At which strain along [1-100] under uniaxial stress does the mean nearest-neighbour distance of In8TeSe4S3 (P3m1) come to 2.6315 Å, within 0.0006 Å? This is determined with SevenNet-0+D3(BJ) in SevenNet. The accessible settings are limited to -2, -1, 0, +1 and +2 %.

A first run at 0 % gives 2.6366 Å. Because stretching a crystal usually moves its atoms apart, a value that is too high calls for -2 %. This gives 2.6263 Å. A straight line through the last two runs reaches the target at about -1.0 %. The nearest available setting, -1 %, gives 2.6314 Å. This is within tolerance of the target, and the search ends.